One candidate at a time, calculations with PET-OMat-S in UPET determine the defect formation energy until one of 10 point defects in crystals that contain aluminium gives 4.060 eV within 0.100 eV.

Earlier calculations give the maximum shift of a host atom of each candidate, as the following table lists.

| candidate | crystal structure | defect | max. shift of a host atom (Å) |
|---|---|---|---|
| Al3InAs3N | Cm | Al vacancy (site 1 of 2), cell of 31 atoms | 0.42 |
| AlAg3 | Cu3Au type | Al vacancy, cell of 31 atoms | 0.01 |
| CrAlMo | I4mm | Cr vacancy, cell of 26 atoms | 0.07 |
| MnAlAu2 | Heusler | Au-on-Al antisite, cell of 32 atoms | 0.11 |
| NbAlRu2 | P4/mmm | Ru-on-Nb antisite, cell of 32 atoms | 0.13 |
| ScAlN2 | P3m1 | Al interstitial, cell of 37 atoms | 1.51 |
| ZnAl2Se4 | I-4 | Zn-on-Al antisite (site 2 of 2), cell of 35 atoms | 0.06 |
| Al2Ga4As5N | Pm | Al vacancy (next to 1 N), cell of 23 atoms | 0.76 |
| AlGa3InSb5 | R3m | Sb vacancy (next to 4 Ga), cell of 29 atoms | 1.00 |
| Al4As3P | Pmm2 | P-on-As antisite (site 1 of 2), cell of 32 atoms | 0.07 |

The search relies on a trend from earlier results for point defects in crystals that contain aluminium: where the maximum shift of a host atom is larger, the defect formation energy is mostly higher as well. The search starts with the Ru-on-Nb antisite in NbAlRu2, whose defect formation energy comes out at 1.271 eV. The result falls short of the target. The search moves to a larger maximum shift of a host atom and takes the Sb vacancy in AlGa3InSb5 (1.00 Å), which gives 2.412 eV. Too low. A candidate with a larger maximum shift of a host atom follows, namely the Al interstitial in ScAlN2 at 1.51 Å, and yields 4.529 eV. The search ends without a match. The results so far and the rule that guides the search place the wanted crystal at a maximum shift of a host atom between 1.00 Å and 1.51 Å, but no untried candidate falls in that range. The closest result belongs to the Al interstitial in ScAlN2, at 4.529 eV.